Finding the thickness of a film with (110) faces that gives YIr (CsCl type) a target work function

At what thickness of a film with (110) faces does YIr (CsCl type) reach a work function of 3.481 eV, to within 0.009 eV? To find out, we run LDA calculations in SIESTA at several settings. The geometries going into these calculations come from a prior relaxation with r2SCAN. Only the following settings are available for runs: 4.8, 9.6, 14.3 and 19.1 Å.

Running at 19.1 Å first, we obtain 3.513 eV. With the first run at the end of the range already too high, every remaining candidate lies on one side. The workflow picks 14.3 Å and obtains 3.504 eV. The last step went the right way but not far enough, so we go further, to 4.8 Å. It gives 3.338 eV. With the target bracketed by 4.8 Å and 14.3 Å, we pick 9.6 Å from the range between them and obtain 3.475 eV. This is within the tolerance of the target, so the search stops here.

The runs described above are collected below in the order they were made.

```
thickness (Å)  work function (eV)
19.1                        3.513
14.3                        3.504
4.8                         3.338
9.6                         3.475
```